This section searches 14 crystals that contain silver for a crystal with a Young's modulus of 257.9 GPa, allowing a deviation of 8.0 GPa. Calculations with PET-OMat-S in UPET are carried out for one candidate after another. The following table summarizes the formation energy of the candidates, as obtained in earlier calculations.

```
candidate	formation energy (eV/atom)
AlCoAgIr (F-43m)	0.00
NiAg3 (P4/mmm)	0.13
GaInCd4Ag2Se8 (Amm2)	-0.53
In6NiCu2Ag3Au3 (R3)	-0.06
TiCuAg (P3m1)	0.09
Ta4Co7Ag (C2/m)	-0.05
Cu2AgPt (Pmm2)	0.00
Ti6AgAu (Fm-3m)	-0.09
TaCu2AgTe2S2 (P2)	-0.44
AgRu3 (Cu3Au type)	0.61
AgAuPt3 (P-1)	0.02
NdFeAgSi3 (P-6m2)	-0.22
CoAgPdSn (Pm)	-0.02
In3Ag5 (Amm2)	-0.03
```

Earlier results for crystals that contain silver show that those with a higher formation energy mostly have a higher Young's modulus. This guides the choice of candidates.

The first calculation is made for TaCu2AgTe2S2 and yields 45.5 GPa.

This is too low, so the next candidate should have a higher formation energy: NiAg3, with 0.13 eV/atom. It gives 74.8 GPa.

The result lies below the target, so the search turns to AgRu3, whose formation energy of 0.61 eV/atom is higher. Its calculated value is 259.9 GPa.

That result is within the tolerance, so this is the crystal that was sought.